### How the biaxial strain in the (0001) plane sets the density of Zr2NCl (P-6m2)

We want to find the biaxial strain in the (0001) plane at which the density of Zr2NCl (P-6m2) reaches 6.201 g/cm³, within 0.020 g/cm³. To answer this, we run PBE calculations in VASP. Only the following settings can be computed: -1.2, 0, +1.2 and +2.4 %.

The first run, at 0 %, gives 6.328 g/cm³.

The result is too high. Physics helps with the next choice here: stretching a crystal usually lowers its density. Following this, we move to +2.4 %, which gives 6.096 g/cm³.

If we draw a straight line through the last two results, it meets the target near +1.3 %. We therefore run at +1.2 %, the closest available setting, and obtain 6.210 g/cm³.

Since this falls within the tolerance, the search ends after three runs.